# Finding the biaxial strain in the (010) plane that gives SrTi2PbO6 (Pmm2) a chosen minimum direct gap

This section looks for the biaxial strain in the (010) plane at which SrTi2PbO6 (Pmm2) has a minimum direct gap of 2.064 eV. A deviation of 0.008 eV is allowed. The calculations use PBEsol in Quantum ESPRESSO. Results can be computed for -2.25, -1.5, -0.75 and 0 %, but not for any other setting.

At 0 %, the first run gives 2.213 eV.

A value above the target at the end of the range leaves only one direction open. The run with -0.75 % comes next and gives 2.178 eV.

The value moved toward the target, but it did not reach it. So I went further, to -1.5 %. The result is 2.122 eV.

A straight line through the last two runs reaches the target at about -2.28 %. The nearest available setting is -2.25 %. It gives 2.062 eV.

This result is within the tolerance of the target. The search ends here.